# Screening of crystals that contain silicon for a given band gap

Task: find which of 10 crystals that contain silicon has a band gap of 2.876 eV, within 0.200 eV. The band gap is calculated for one candidate at a time with GLLB-SC in GPAW 26.7.0. Relaxation of the structures had been done separately with r2SCAN. Values of mean atomic mass, available for all candidates, are given in the following table.

```
candidate,mean atomic mass (u)
Si4Ge (C2/m),37.0
Si14GeSn (Cm),36.5
Be2SiSnP4 (I-4),36.1
Si3Sn3N8 (P-6),39.5
Si3Ge3N8 (P31c),29.6
Si6GeSn (Cm),45.0
CaSiF6 (Fm-3m),22.8
Si8Ge7C (C2),46.6
SiGe7 (P-4m2),67.1
SiGe (P-6m2),50.4
```

Guiding rule, from earlier results for crystals that contain silicon: the mean atomic mass and the band gap mostly move in opposite directions, so a higher mean atomic mass points to a smaller band gap. Run 1: Si8Ge7C, 0.733 eV. The value falls short of the target. Next is Si3Sn3N8, which has a lower mean atomic mass (39.5 u). Result: 2.994 eV. Si3Sn3N8 gives 2.994 eV, which is within tolerance. The search is complete after two runs.